Finding the share of Ta replaced by Bi that gives Ta2O5 (Cmmm) the wanted gap between filled and empty levels

We want the share of Ta replaced by Bi at which Ta2O5 (Cmmm) has a gap between filled and empty levels of 1.626 eV, within 0.060 eV. The calculations for this are done with r2SCAN+SOC in the unnamed code. Only the settings 0, 8.33, 12.5 and 25 % can be used for the runs, so we have to pick from this list.

At 25 %, the first calculation gives 1.475 eV. Here is what we know so far: the first run used the end of the range, and its value is too low. The remaining settings all lie on one side of it. Trying 8.33 % next, we get 2.163 eV.

Between 8.33 % and 25 % the value passes the target, so we run at 12.5 % next and get 1.660 eV. The run at 12.5 % gives 1.660 eV, which meets the target. We can stop here, after three runs. An interpolation between the runs puts the exact value of 1.626 eV at about 14.80 %.

For an overview, the following table collects all the runs in the order they were carried out.

| share replaced (%) | gap between filled and empty levels (eV) |
|---|---|
| 25 | 1.475 |
| 8.33 | 2.163 |
| 12.5 | 1.660 |